The task is to find, among 11 sheets that contain germanium, a crystal whose ionisation energy is 6.36 eV within 0.10 eV. Each candidate is calculated in turn with PBE0@PBE, using GPAW 26.7.0. The geometries are those obtained by relaxing each crystal with PBE. The band gap of every candidate is already known from earlier calculations. The table lists these values.

\begin{tabular}{lr}
\hline
candidate & band gap (eV) \\
\hline
Ge4TeSe3 & 2.056 \\
ZnGeI6 & 1.783 \\
Ge6Te5S & 1.984 \\
GeI2 & 3.525 \\
Ge4Te3Se & 1.938 \\
ZnGeBr6 & 3.247 \\
SiGe5As3P3 & 2.799 \\
SiGeAsP & 2.920 \\
GeTe & 1.866 \\
ZnGeCl6 & 4.667 \\
Ge2AsP & 2.765 \\
\hline
\end{tabular}

The choice of candidate rests on a trend from earlier results for sheets that contain germanium. Those with a larger band gap mostly show a higher ionisation energy.

1. Starting with Ge4Te3Se, the ionisation energy comes out as 4.79 eV.
2. The result is too low. With a larger band gap of 2.920 eV, SiGeAsP is next and gives 6.24 eV.
3. This is too low, so the next candidate has a larger band gap: ZnGeBr6, at 3.247 eV. It gives 8.28 eV.

Outcome of the search: no crystal found. The guiding rule, applied to the data collected, narrows the band gap of the wanted crystal to the range from 2.920 eV to 3.247 eV. No candidate left untried has a band gap inside it. Closest so far: SiGeAsP, at 6.24 eV.